### Adjusting thickness of a film with (010) faces to reach a target band gap in NaAgH2F4 (C2/m)

For NaAgH2F4 (C2/m), we look for the thickness of a film with (010) faces that gives a band gap of 4.72 eV within 0.02 eV. The band gap is calculated with HSEsol, using VASP 6.6.1. The structures used here are not relaxed with the same method. They were relaxed earlier with PBEsol. For this question, the set of allowed settings is fixed: 3.5, 5.3, 7 and 8.8 Å.

Starting at 5.3 Å, the calculation gives 4.78 eV.
This is too high. One run does not show which direction to go, so a second run is made at 8.8 Å. It gives 4.67 eV.
We know the target lies between the results for 5.3 Å and 8.8 Å, so we run at 7 Å in between. It gives 4.72 eV.
No further runs are needed, because this value is within the tolerance. In total, the search took three runs.

The table below lists all runs described above, in the order in which they were made.

| thickness (Å) | band gap (eV) |
|---|---|
| 5.3 | 4.78 |
| 8.8 | 4.67 |
| 7 | 4.72 |